# Adjusting pressure to reach a target lattice parameter c for Cs2BaPbCl6 (P4/mmm)

I want the pressure that brings the lattice parameter c of Cs2BaPbCl6 (P4/mmm) to 11.2556 Å, within 0.0400 Å, and I find it through MACE-MPA-0 calculations in MACE. In this workflow I am limited to the settings 0, 2, 4 and 6 GPa.

The run at 0 GPa comes first and gives 11.7716 Å. The value so far is too high. Since pressure usually shortens the lattice parameters, I moved to 4 GPa, which gave 11.2322 Å. This result is close enough to the target of 11.2556 Å, and I end the search after two runs.